**Pressure as a means of adjusting the volume per atom of H11C19 (P2_1/c)**

Calculations with rVV10 in VASP 6.6.1 were used to find the pressure at which H11C19 (P2_1/c) has a volume per atom of 9.80 Å³, within 0.05 Å³. Runs can be performed at 0, 0.5, 1 and 2 GPa, and at no other setting.

The starting point was 0 GPa, which gave 10.13 Å³. So far the result is too high. It is known that pressure lowers the volume per atom. The search therefore moves to 1 GPa. There the value is 9.50 Å³.

A linear estimate from the last two runs places the target near 0.52 GPa. We used the nearest available setting, 0.5 GPa, and obtained 9.78 Å³. This lies within the tolerance of the target value. No further runs are needed.